This section searches for the biaxial strain in the (0001) plane that brings the density of InAs (wurtzite) to 5.317 g/cm³, within 0.020 g/cm³. All runs use PBE in VASP 6.6.1. Only the settings -4.5, -3, -1.5 and 0 % are open to us for calculations.

The first run, at −3 %, gives 5.556 g/cm³. So far the result is too high. We know that stretching a crystal usually lowers its density. This points to −1.5 %, which yields 5.433 g/cm³. A straight line through the last two runs reaches the target at about −0.1 %. The nearest available setting is 0 %, which gives 5.313 g/cm³. This meets the target of 5.317 g/cm³ within the tolerance, and the search finishes after three runs.

The following table summarises each run of this search in the order it takes place.

```
strain (%)  density (g/cm³)
−3                    5.556
−1.5                  5.433
0                     5.313
```